I wanted to find the strain along [100] under uniaxial stress at which Li4H4SeSO10 (P1) had a volume per atom of 10.656 Å³, to within 0.005 Å³, and ran PBEsol calculations in VASP to find it. I was limited to runs at -1, -0.5, 0, +0.5 and +1 %, so no intermediate settings were tried.

My first run was at 0 %. It gave 10.701 Å³. Since stretching a crystal usually gives it more volume and the current value was too high, the next run went to −1 %. That run gave 10.640 Å³. The results at −1 % and 0 % bracketed the target, so I ran −0.5 % next, between them, and got 10.666 Å³. The search ended without a match. 10.656 Å³ lay between the results for the neighbouring settings −1 % and −0.5 %, yet both missed it by more than the tolerance. I reported −0.5 %, which gave 10.666 Å³, as the closest. Linear interpolation between the two put the target at roughly −0.69 %.